Tuning the mean nearest-neighbour distance of TaSnSe4 (single layer) through the biaxial strain in its plane

The task is to find the biaxial strain in its plane at which TaSnSe4 (single layer) has a mean nearest-neighbour distance of 2.615 Å, within 0.001 Å. Calculations with AM05, run in SIESTA 5.4.2, provide the answer. The available runs cover -1, 0, +1 and +2 % and nothing in between.

A first run at 0 % returns 2.619 Å. It is known that stretching a crystal usually moves its atoms apart. With the current value too high, the search moves to -1 % and obtains 2.615 Å. This result falls inside the tolerance, and the search stops here.